# Search over biaxial strain in the (001) plane for a target density of Gd2O3 (C2/m)

Goal: a density of 8.291 g/cm³ (tolerance 0.020 g/cm³) for Gd2O3 (C2/m), by adjusting the biaxial strain in the (001) plane. Method: rigid-ion Morse in LAMMPS 22 Jul 2025. Calculations can be carried out at -3.6, -2.4, -1.2 and 0 % and at no other setting.

Starting point: 0 %, result 8.141 g/cm³. The last value was too low. Because stretching a crystal usually lowers its density, I chose −2.4 % for the next run, and it gave 8.428 g/cm³.

The linear estimate from the two latest runs is −1.3 %. Taking the nearest setting, −1.2 %, I obtained 8.282 g/cm³. The result lies within the tolerance of the target, so no further runs are needed.